## Tuning the mean nearest-neighbour distance of TaNbAl6 (P4/mmm) by biaxial strain in the (001) plane

At which biaxial strain in the (001) plane does TaNbAl6 (P4/mmm) have a mean nearest-neighbour distance of 2.678 Å, to within 0.003 Å? We address this with PBEsol calculations in VASP. Only the settings -1, -0.5, 0, +0.5 and +1 % were available for the runs.

The first run, at −0.5 %, gives 2.692 Å.
The value obtained so far is too high. Since stretching a crystal usually moves its atoms apart, the search moves to −1 %. This run gives 2.678 Å.
The result is within the tolerance. No further runs are needed.